We want the volume per atom of SiSn6O8 (P6_3mc) to be 19.207 Å³, give or take 0.010 Å³. The setting we change is the strain along [0001] under uniaxial stress. Each run is a PBE calculation in Quantum ESPRESSO. Pick from -1, -0.5, 0, +0.5 and +1 %. Those are the only settings we can run.

First run: at 0 %, we get 19.089 Å³. The last value was too low. Since stretching a crystal usually gives it more volume, the right move is toward +1 %. The result there is 19.210 Å³. This is close enough to the target of 19.207 Å³, and we stop after two runs.